# Which of the crystals that contain lutetium had the wanted band gap

To find which of 14 crystals that contain lutetium reached a band gap of 3.516 eV, within 0.200 eV, candidates were calculated singly with MS2 in VASP 6.6.1. Before these calculations, the crystal structures had been relaxed with PBE. The known mean atomic mass of the candidates is shown in the following table.

```
candidate	mean atomic mass (u)
LaLuAl2O6 (R32)	46
Lu2ScAlO6 (P4/mmm)	52
Lu2ScTl9 (P-3m1)	186
LuYAl2O6 (R32)	41
LuCrFeO4 (R3m)	50
La2LuAlO6 (P4/mmm)	58
LuYSi2O7 (C2)	39
La2LuYO6 (Pm)	64
LuYO3 (P6_3/mmc)	62
LuAl2 (cubic Laves)	76
LaLuNb2O8 (C2)	52
LuN (rock salt)	94
Lu4AlGa3O12 (R3)	56
LuY3O6 (R3)	54
```

This rule held for crystals that contain lutetium in earlier results: those with a higher mean atomic mass mostly had a smaller band gap. It shaped the order of the search.

LuYAl2O6 was calculated first. Its band gap came to 5.624 eV. That was too high, so the next candidate had a higher mean atomic mass: LuAl2, with 76 u. It gave 0.000 eV. A straight line through the last two results put the target at a mean atomic mass of about 54 u. Of the remaining candidates, LuY3O6 came nearest, with 54 u, and it gave 4.600 eV. Fitting a straight line to the two latest results gave a mean atomic mass of about 59 u. The nearest remaining candidate, La2LuAlO6 with 58 u, yielded 2.448 eV. With the result too low, the next pick was Lu4AlGa3O12, whose mean atomic mass was lower at 56 u. It gave 3.460 eV. This crystal met the target, and the search ended there.